The question is at which biaxial strain in the (001) plane the volume per atom of WMoSe4 (Pmma) reaches 19.51 Å³, within 0.03 Å³. It is answered by GFN1-xTB calculations in tblite. Runs may be carried out at -0.5, 0, +0.5 and +1 %, and at no other settings.

The search is started at +1 %, where 19.68 Å³ results.

Because stretching a crystal usually gives it more volume, a value that is too high indicates on which side the next setting should lie. The setting +0.5 % was taken and yielded 19.51 Å³. With this, the target of 19.51 Å³ is met within the tolerance, and the search is ended.